This section determines the pressure at which the volume per atom of Si4SnC5 (P3m1) reaches 11.254 Å³, within 0.020 Å³. The answer is obtained from PBEsol calculations in the unnamed plane-wave code. The available runs are restricted to the settings 0, 1.5, 3 and 6 GPa.

The first run, at 0 GPa, gives 11.384 Å³.

The last value was too high. Because pressure lowers the volume per atom, the search continued at 1.5 GPa, where the value is 11.299 Å³.

Since the last step did not go far enough, the setting is advanced to 6 GPa, which yields 11.063 Å³.

The last two results, joined by a straight line, reach the target at roughly 2.4 GPa. At 3 GPa, the nearest available setting, the result is 11.218 Å³.

No available setting reproduces the target of 11.254 Å³ within the tolerance. It lies between the results for the neighbouring settings 1.5 GPa and 3 GPa, of which 3 GPa is closer, with 11.218 Å³. Linear interpolation between the two gives about 2.3 GPa.

All calculations are collected in the following table, in order of execution.

```
pressure (GPa),volume per atom (Å³)
0,11.384
1.5,11.299
6,11.063
3,11.218
```